At which isotropic strain does the pressure of WC (P-6m2) come to -18.3 GPa, within 1.0 GPa? Calculations with PBE in the unnamed plane-wave code are used to answer this. The available settings were limited to -3.88, -3.67, -0.89, -0.59, -0.52, +1.33, +1.75, +2.09, +2.58 and +5.47 %.

The search begins at -3.67 %, with a result of 54.9 GPa.

It is known that compressing the lattice raises the pressure. With the current value too high, this points to +1.33 %, and the result there is -14.1 GPa.

Linear estimation from the last two runs gives about +1.634 %. At +1.75 %, the closest setting available, the result is -18.0 GPa.

This is within the tolerance, and the search ends after three runs.